**Tuning the ionisation energy of GeSe (single layer) by varying the strain along a shortest lattice vector under uniaxial stress**

We look for the strain along a shortest lattice vector under uniaxial stress that brings the ionisation energy of GeSe (single layer) to 4.262 eV, with a tolerance of 0.008 eV, using PBEsol calculations in GPAW. Calculations are possible at 0, +0.75, +1.5 and +2.25 %, but not at any setting in between.

A first run at +1.5 % yields 4.386 eV. The value is too high. A second run, at +2.25 %, is needed to see which direction helps, and it gives 4.428 eV. This was the wrong direction. A run at +0.75 %, on the other side, yields 4.326 eV. A straight line through the last two runs reaches the target at about -0.19 %. The nearest available setting is 0 %, which gives 4.265 eV. That is within the tolerance, so the search finishes after four runs.